Among 12 crystals of three elements, an effective hole mass of 2.018 mₑ (tolerance 0.090 mₑ) is sought. Each candidate is calculated in turn with AM05 using Quantum ESPRESSO. The structures used here come from an earlier relaxation with PBEsol. Earlier calculations give the minimum direct gap of each candidate:

\begin{tabular}{lrr}
\hline
candidate & structure & minimum direct gap (eV) \\
\hline
LiH2N & I-4 & 3.56 \\
GeC3O8 & C2 & 4.20 \\
Li3AlH6 & R-3 & 3.70 \\
NaLi5Bi2 & P3m1 & 0.48 \\
Al2GaSb3 & Imm2 & 0.87 \\
CaCO3 & R-3c & 5.12 \\
Si3GeO8 & C2 & 4.84 \\
BeCd4Te5 & R3m & 0.96 \\
LaY3O6 & P3m1 & 4.33 \\
Cd3Se2S & I-4m2 & 0.65 \\
CuRhO2 & R-3m & 0.99 \\
NaScO2 & R-3m & 4.73 \\
\hline
\end{tabular}

In earlier results for crystals of three elements, the effective hole mass is mostly larger when the minimum direct gap is larger. This is used to choose the next candidate. First calculated: Si3GeO8, at 2.385 mₑ. Too high. The next choice is GeC3O8, whose minimum direct gap is smaller at 4.20 eV. It yields 2.064 mₑ. This crystal meets the criterion, so no further candidates are checked.